Task: find the pressure at which the lattice parameter a of LiMgIn2 (F-43m) reaches 6.7794 Å, within 0.0100 Å. Calculations with PBEsol in VASP answer this. Only the following settings are available for runs: 0, 1.5, 3 and 6 GPa.

The first run, at 0 GPa, gives 7.0520 Å. The value is too high. Since pressure usually shortens the lattice parameters, the next run uses 3 GPa, which gives 6.8925 Å. A straight line through the last two runs reaches the target near 5.1 GPa. The nearest available setting, 6 GPa, gives 6.7740 Å. That meets the target within the tolerance. The search stops here after three runs.